The task is to find, among 13 sheets that contain selenium, one with an electron affinity of 4.502 eV ± 0.060 eV. Candidates are calculated one by one with optB88-vdW in CP2K 2026.2. The geometries come from an earlier relaxation with PBE+D3(BJ). For each candidate, the band gap is already known from earlier calculations. The values follow.

```
candidate,form,band gap (eV)
In3Se2S,single layer,1.60
PtSe2,single layer,1.36
ZrSe3,single layer,0.32
HfSn2Se6,2 layers,0.30
Hf2Se3S,single layer,0.70
WMoSe4,single layer,1.52
Hf3SeS5,single layer,1.07
WMo2Se4S2,single layer,1.63
GaInTeSe,2 layers,0.82
Re3Se4Cl,single layer,1.21
PtSn2Se2S4,single layer,1.49
MoTeSe,single layer,1.34
ZrHf3Se8,2 layers,0.44
```

Earlier results on sheets that contain selenium give a trend. Where the band gap is larger, the electron affinity is mostly smaller. The choice of candidate follows it.

1. ZrHf3Se8 goes first and gives 5.298 eV.
2. The result lies above the target. Next is Hf3SeS5, with a larger band gap of 1.07 eV. It gives 5.286 eV.
3. This is above the target. A candidate with a larger band gap is needed, and WMo2Se4S2 (1.63 eV) is chosen. It gives 3.961 eV.
4. A straight line through the last two results reaches the target at a band gap near 1.40 eV. The closest candidate still left is PtSe2 (1.36 eV), which gives 4.460 eV.

This is the crystal that was sought. The search ends.